Finding the pressure that gives InN (wurtzite) a target elastic constant C33

For InN (wurtzite), I need the pressure that brings the elastic constant C33 to 223.45 GPa, within 1.00 GPa. The runs use PET-OMAD-S in UPET. I can only run the calculation at 0, 1.5, 3 and 6 GPa.

At 1.5 GPa the result is 220.89 GPa. That is below the target. I cannot yet tell the direction, so I run 0 GPa as well. Result: 214.13 GPa. Further from the target than before. I switch sides and run 3 GPa, which gives 226.81 GPa. No setting meets the tolerance. The target lies between the results of 1.5 GPa and 3 GPa, but neither is close enough. The closer one is 1.5 GPa, with 220.89 GPa. A straight line between the two results reaches 223.45 GPa at about 2.1 GPa.

All runs described above are listed below in the order I made them.

\begin{tabular}{lr}
\hline
pressure (GPa) & C33 (GPa) \\
\hline
1.5 & 220.89 \\
0 & 214.13 \\
3 & 226.81 \\
\hline
\end{tabular}